**Adjusting biaxial strain in the (0001) plane to set the volume per atom of Al5BN6 (R3)**

The question is at which biaxial strain in the (0001) plane the volume per atom of Al5BN6 (R3) equals 9.72 Å³, to within 0.01 Å³. It is answered by PET-OMAD-S calculations carried out in UPET. Runs are available only at the following settings: -0.5, 0, +0.5 and +1 %.

The first run is made at -0.5 % and gives 9.55 Å³.

The current result is too low. It is known that stretching a crystal usually gives it more volume. Accordingly, +0.5 % is chosen next. Result: 9.68 Å³.

Assuming a linear dependence between the last two runs gives +0.81 %. The closest setting available, +1 %, yields 9.74 Å³.

Result of the search: no suitable setting. The target value 9.72 Å³ lies between the results for the neighbouring settings +0.5 % and +1 %. Of these, +1 % is closer, at 9.74 Å³. Interpolating linearly between them places the target near +0.83 %.